**Screening crystals that contain hafnium for a target degree of spin polarisation near the Fermi level**

Calculations with LDA in SIESTA 5.4.2 are run on one candidate at a time to find which of 13 crystals that contain hafnium has a degree of spin polarisation near the Fermi level of 22.5 %, within 4.0 %. The geometries used were relaxed with r2SCAN in advance. The mean atomic mass of each candidate is already known and is listed below.

```
candidate,structure,mean atomic mass (u)
BaSrHfVO6,F-43m,55
HfVO4,P4/mmm,49
HfCoPtSi2,Cmme,98
HfNb2CrC4,R3m,58
HfCoIrSi2,Cmme,97
Hf2ZnCuO6,R3,58
HfFe2PbO6,R32,59
Hf2Cr3CN4,R-3m,58
BaHfFe2O6,R32,52
HfCoCu2Se4,I-42m,85
Sr2HfCrO6,Fm-3m,50
Hf4CrN5,I4/m,84
SrHfFe2O6,R32,47
```

The choice is guided by earlier results for crystals that contain hafnium: where the mean atomic mass is higher, the degree of spin polarisation near the Fermi level is mostly lower. First comes BaSrHfVO6. Its degree of spin polarisation near the Fermi level is 89.5 %. As the value is above the target, Hf4CrN5 is chosen next for its higher mean atomic mass of 84 u. It yields 20.5 %. The result is close enough to the target, and the search among crystals stops here.